The task is to find which of 14 crystals that contain oxygen has a volume per atom of 14.21 Å³, within 0.20 Å³. We calculate the volume per atom one candidate at a time with r2SCAN in the unnamed plane-wave code.

The following table gives the mean atomic mass of every candidate.

| candidate | structure | mean atomic mass (u) |
|---|---|---|
| In3Cu5O4 | C2/m | 60.52 |
| Gd2O3 | P-3m1 | 72.50 |
| Ba2ZrRuO6 | Fm-3m | 56.29 |
| Sr2TiSnO6 | Pmm2 | 43.78 |
| Ca2Mn2O5 | Pbam | 30.00 |
| Ba2MoO4 | I4/mmm | 62.09 |
| Si3GeO8 | P321 | 23.74 |
| ZnPbO2 | P2_1/m | 76.14 |
| MgO | wurtzite | 20.15 |
| SiO2 | Pa-3 | 20.03 |
| WTeO6 | R-3 | 50.93 |
| CdPbO3 | R-3 | 73.52 |
| ZnCr2O4 | spinel | 33.34 |
| Ti4In2NO | P-3m1 | 56.39 |

The choice draws on earlier results for crystals that contain oxygen: where the mean atomic mass is higher, the volume per atom is mostly larger as well. The first candidate is ZnPbO2, with a volume per atom of 16.75 Å³. Too high. The next choice is Ba2ZrRuO6, with a lower mean atomic mass of 56.29 u, and it returns 13.76 Å³. A straight line through the last two results puts the target at a mean atomic mass of about 59.28 u. The closest remaining candidate is In3Cu5O4, at 60.52 u, and it gives 16.04 Å³. From the last two results, a linear estimate gives a mean atomic mass of about 57.12 u. The closest candidate left is Ti4In2NO (56.39 u), which gives 14.27 Å³. The result lies within the tolerance, so this is the crystal we look for, found after four runs.